The aim is to find which of 13 films that contain titanium has an ionisation energy of 7.97 eV, within 0.20 eV. The ionisation energy is calculated with r2SCAN in VASP 6.6.1, one candidate at a time. Before the calculations, each structure was relaxed with PBEsol.

The band gap of each candidate is known from earlier calculations:

| candidate | crystal structure | film | band gap (eV) |
|---|---|---|---|
| Ti3S2O4(001) | – | 7 Å, S at the surface | 1.32 |
| TiAlN2(11-20) | P3m1 | 6.3 Å | 0.67 |
| TiSiO4(001) | P2_1 | 4.8 Å | 1.24 |
| TiSiC2(11-20) | P3m1 | 8.1 Å | 1.20 |
| Ti2SeO3(001) | – | 9 Å, Se at the surface | 1.93 |
| TiO2(010) | Pnma | 7.5 Å | 3.73 |
| TiZnO3(0001) | R-3 | 9.2 Å | 3.55 |
| KTi2AlO6(110) | Amm2 | 6.4 Å | 0.72 |
| TiTl2F6(11-20) | P-3m1 | 8.8 Å | 3.91 |
| Ti3Ta2O10(001) | – | 7 Å, Ta at the surface | 0.27 |
| Hf2Ti2SO7(100) | – | 8 Å, S at the surface | 3.28 |
| TiGeO4(100) | Pmn2_1 | 8.7 Å | 2.67 |
| TiSnO4(010) | Cmmm | 13.3 Å | 2.32 |

For films that contain titanium, earlier results show band gaps and ionisation energies rising together in most cases, and the choice of candidates follows this.

TiSiC2(11-20) comes first and gives 4.44 eV. The result is too low. Next is TiTl2F6(11-20), whose band gap is larger (3.91 eV), giving 8.01 eV. This lies within tolerance, so this crystal is the one sought.